Screening crystals of four elements for effective hole mass

Among 8 crystals of four elements, one with an effective hole mass of 0.59 mₑ, to within 0.02 mₑ, is sought. Each candidate is calculated in turn with r2SCAN in the unnamed code. Earlier calculations provide the band gap of all candidates. They are listed here.

| candidate | structure | band gap (eV) |
|---|---|---|
| AlIn4BN6 | P3m1 | 0.384 |
| Ga4In4AsP7 | Pm | 1.318 |
| TiSnPb2O6 | Pmm2 | 2.715 |
| KTl2Bi3S6 | C2/m | 1.129 |
| Al2Ga2Sb3P | Cmm2 | 0.502 |
| AlCd2AgTe4 | Amm2 | 0.645 |
| Y2Sc2InN5 | C2/m | 1.154 |
| KLiTa2O6 | R32 | 3.034 |

The choice among crystals of four elements is guided by earlier results. Within crystals of four elements, a larger band gap mostly comes with a larger effective hole mass. Al2Ga2Sb3P comes first and gives an effective hole mass of 0.17 mₑ. With the value too low, the next candidate is KTl2Bi3S6, with a larger band gap (1.129 eV). It yields 0.53 mₑ. A straight line through the last two points suggests a band gap of about 1.233 eV, so Y2Sc2InN5, with 1.154 eV, is next. It gives 0.60 mₑ. The crystal matches the target of 0.59 mₑ. The search ends after three runs.